### Screening crystals of space group P-6m2 for a target maximum atomic spin moment

Our task is to find, among 12 crystals of space group P-6m2, a crystal whose maximum atomic spin moment is 1.53 μB, within 0.06 μB. Each candidate is calculated in turn with LDA, using FLEUR MaX-R8.1. The atomic positions and cell shapes come from an earlier relaxation with rev-vdW-DF2.

The density of states near the Fermi level of each candidate is known from earlier calculations and is listed below.

| candidate | DOS within 0.2 eV of the Fermi level (states/eV per atom) |
|---|---|
| MoBiF | 0.810 |
| ReWS4 | 0.621 |
| CrPCl | 0.801 |
| ReSnTe2S2 | 0.552 |
| ReMoSe4 | 0.621 |
| FeSbTe2S2 | 0.684 |
| FeBPN | 0.631 |
| VMoS4 | 0.540 |
| VReSe4 | 0.939 |
| VMoSe2S2 | 0.661 |
| NbFeSe4 | 0.732 |
| VWSe4 | 0.443 |

Among crystals of space group P-6m2, a higher density of states near the Fermi level has mostly gone together with a larger maximum atomic spin moment in earlier results, and this guides our choice. Our first candidate, ReMoSe4, has a maximum atomic spin moment of 0.00 μB. We fall short of the target, so the next candidate is MoBiF, with a higher density of states near the Fermi level of 0.810 states/eV per atom. Its result is 1.50 μB. This is the crystal we were looking for, and the search ends here after two runs.